At what share of Ga replaced by Al does the effective hole mass of GaIn3Se4 (P3m1) reach 0.211 mₑ, within 0.004 mₑ? We answer this with PBE+D3(BJ) calculations in GPAW 26.7.0. Runs are limited to 0, 33.3, 66.7 and 100 %, and no intermediate settings are available.

A first calculation is made at 66.7 % and gives 0.186 mₑ.

The value falls short of the target. Since one run alone does not indicate the direction, we try 33.3 % next and obtain 0.158 mₑ.

A linear estimate from the last two results places the target near 97 %. We therefore run at 100 %, the closest available setting, and obtain 0.213 mₑ.

With this, the target of 0.211 mₑ is met within the tolerance, and the search stops here.